Crystals of space group P-62m: search by band gap

Which of the 8 crystals of space group P-62m has a band gap of 2.19 eV, to within 0.20 eV? Calculations with G0W0@PBE in VASP 6.6.1 answer this, taking one candidate at a time. Crystal structures were relaxed beforehand with r2SCAN. The mean atomic mass of each candidate, known beforehand, is given in the table.

\begin{tabular}{lr}
\hline
candidate & mean atomic mass (u) \\
\hline
Ba2H3NO6 & 32.3 \\
NaCaP & 31.3 \\
Ca2AsH3O6 & 21.2 \\
Ca2H3NO6 & 16.1 \\
NaS & 27.5 \\
Y3CF5 & 41.5 \\
Sr2H3NO6 & 24.0 \\
CaLiP & 26.0 \\
\hline
\end{tabular}

The choice is guided by earlier results for crystals of space group P-62m, in which a higher mean atomic mass was mostly accompanied by a smaller band gap. The first run, on Sr2H3NO6, yields 6.38 eV. The result exceeds the target. The next candidate has a higher mean atomic mass: Ba2H3NO6 (32.3 u), giving 6.06 eV. Too high. Next: Y3CF5, with a higher mean atomic mass (41.5 u). Result: 2.29 eV. This crystal is the one sought, and the search ends after three runs.